Searching crystals that contain cadmium for a given band gap

The question now is which of 11 crystals that contain cadmium has a band gap of 1.65 eV, to within 0.09 eV. I calculate the band gap with rVV10 in Quantum ESPRESSO, one candidate at a time. The geometries used here come from an earlier relaxation with PBEsol, which is a different method. Each candidate comes with a known mean atomic mass, given in this table.

<table>
<tr><th>candidate</th><th>structure</th><th>mean atomic mass (u)</th></tr>
<tr><td>Cd3Sb2</td><td>Pn-3m</td><td>116</td></tr>
<tr><td>Cd2As2O7</td><td>C2/m</td><td>44</td></tr>
<tr><td>Cd4SnTeS4</td><td>R3m</td><td>82</td></tr>
<tr><td>HgCdTe2</td><td>R3m</td><td>142</td></tr>
<tr><td>MgCd2C3N6</td><td>C2/m</td><td>31</td></tr>
<tr><td>ZnCdTe2</td><td>R3m</td><td>108</td></tr>
<tr><td>CdHg4Te5</td><td>R3m</td><td>155</td></tr>
<tr><td>GaCd2AgTe4</td><td>I-42m</td><td>114</td></tr>
<tr><td>CdCN2</td><td>R-3m</td><td>38</td></tr>
<tr><td>MgZn2CdSe4</td><td>P3m1</td><td>73</td></tr>
<tr><td>Cd2SeS</td><td>P3m1</td><td>84</td></tr>
</table>

Earlier results for crystals that contain cadmium show that those with a higher mean atomic mass mostly have a smaller band gap. I use this to guide my choice.

The first candidate is Cd2SeS. It gives 0.53 eV. Since the value lies below the target, I choose a crystal with a lower mean atomic mass. This is MgCd2C3N6 (31 u), which gives 2.32 eV. A straight line through the last two results puts the target at a mean atomic mass of about 51 u. Of the crystals left, Cd2As2O7 comes nearest, at 44 u, and it gives 1.59 eV. That is within the tolerance, so this is the crystal I was looking for.